Looking through crystals that contain zirconium for the right formation energy

Among 12 crystals that contain zirconium, we looked for a crystal whose formation energy came to -1.65 eV/atom, to within 0.10 eV/atom, running PBEsol in Quantum ESPRESSO for one candidate at a time. The table below gave the mean nearest-neighbour distance for every candidate, taken from earlier calculations.

```
candidate,mean nearest-neighbour distance (Å)
ZrZnO3 (R3c),2.008
ZrNbN2 (P-6m2),2.234
ZrVMn (Imma),2.622
Zr2HfN3 (I4/mmm),2.239
MgZrO3 (R-3),2.037
ZrNbCN (P4mm),2.213
ZrTi2NbGe4 (P2/m),2.637
ZrNi2Sb (P6_3/mmc),2.579
ZrTiCN (R3m),2.195
NaLaZr2O6 (P4/mmm),2.207
ZrS2 (P2_1/c),2.519
La2ZrCoO6 (P4/mmm),2.083
```

Earlier work on crystals that contain zirconium had shown that a larger mean nearest-neighbour distance mostly meant a higher formation energy, so we chose accordingly. First up was ZrZnO3. Its formation energy was -2.62 eV/atom. With the result below the target, we chose ZrNbN2, which had a larger mean nearest-neighbour distance at 2.234 Å, and got -1.62 eV/atom. That matched the target of -1.65 eV/atom, and the search ended after two runs.